We want to find the share of Al replaced by B at which AlN (wurtzite) has a volume per atom of 7.148 Å³, to within 0.200 Å³. The calculations use PBEsol in Quantum ESPRESSO. Calculations can be done at 0, 25, 50, 75 and 100 % and at no other settings.

Starting at 100 %, we obtain 5.884 Å³. We started at the edge of the range and landed too low. From here the search can only go one way, so we try 75 %. This gives 7.013 Å³. That meets the target, so we stop after two runs.